# Picking a candidate from crystals of space group P3m1 that contain sulfur with a given minimum direct gap

To find which of 10 crystals of space group P3m1 that contain sulfur has a minimum direct gap of 3.0 eV within 0.1 eV, I calculated the minimum direct gap for one candidate at a time with TASK in GPAW. Before these calculations, the structures had been relaxed with a different method, PBE. Here are the candidates with their mean atomic mass, which is known beforehand.

| candidate | mean atomic mass (u) |
|---|---|
| Zn2SeS | 60.45 |
| Cd2SeS | 83.96 |
| Mg2SeS | 39.91 |
| Zn3CdS4 | 54.60 |
| MgZnSeS | 50.18 |
| Zn2TeS | 72.60 |
| Zn2HgSeS2 | 79.07 |
| Zn2CdSeS2 | 64.38 |
| Zn6Te2SeS3 | 68.55 |
| Cd6TeSe2S3 | 88.02 |

What helps in picking candidates is that, for crystals of space group P3m1 that contain sulfur, earlier results mostly pair a higher mean atomic mass with a smaller minimum direct gap. First up is Cd2SeS, with a minimum direct gap of 2.1 eV. The result is below the target, so I moved to a crystal with a lower mean atomic mass, namely Zn6Te2SeS3 (68.55 u). That gives 1.6 eV. The result for Zn6Te2SeS3 moved away from the target. The mean atomic mass is a guide here, not the whole story. To bring the value up, the next candidate needs a lower mean atomic mass. That is MgZnSeS, with 50.18 u, which gives 3.3 eV. Drawing a straight line through the last two points, the target sits near a mean atomic mass of 53.42 u. The closest remaining crystal is Zn3CdS4, at 54.60 u, which gives 3.0 eV. So this crystal is the one, found after four runs.